# Adjustment of biaxial strain in the (110) plane to meet a density specification for InSnO4 (I-4m2)

To find the biaxial strain in the (110) plane that brings the density of InSnO4 (I-4m2) to 5.57 g/cm³ (within 0.01 g/cm³), a series of PBEsol calculations was run in SIESTA 5.4.2. Runs are available only at -3.6, -2.4, -1.2 and 0 %.

At 0 %, the starting point, the result is 5.50 g/cm³.

The value so far is too low. Since stretching a crystal usually lowers its density, the next run moves to -1.2 %, which gives 5.53 g/cm³.

Drawing a straight line through the last two results puts the target near -2.8 %. At -2.4 %, the nearest setting available, the result is 5.57 g/cm³.

This lies within tolerance of the target of 5.57 g/cm³, and the search ends after three runs.